The search covers 12 crystals that contain cobalt, with a target density of 7.92 g/cm³ and a tolerance of 0.20 g/cm³. The density of one candidate at a time is calculated with LDA in GPAW 26.7.0.

The candidates and their known mean atomic mass are as follows.

| candidate | structure | mean atomic mass (u) |
|---|---|---|
| NaCoO2 | R-3m | 28.48 |
| Ti4CoIr3Sb4 | P-43m | 109.51 |
| CoSe | rock salt | 68.95 |
| NbCoSb | half-Heusler | 91.20 |
| CoNiP2 | P4/mmm | 44.89 |
| TaCo2Ru | P4/mmm | 99.97 |
| CoSiGe | half-Heusler | 53.22 |
| MnFe3Co2 | P-3m1 | 56.72 |
| Co2C | Pnnm | 43.29 |
| CoPd | Pmma | 82.68 |
| ZrCo2 | cubic Laves | 69.70 |
| NbMnAlCo | F-43m | 58.44 |

Among crystals that contain cobalt, those with a higher mean atomic mass have mostly had a higher density in earlier results, and the search uses this as a guide.

The search starts with ZrCo2, which gives 9.07 g/cm³.

Too high. Moving to a lower mean atomic mass, the next candidate is NbMnAlCo (58.44 u), with a result of 7.83 g/cm³.

The search ends here, since this crystal meets the target within the tolerance.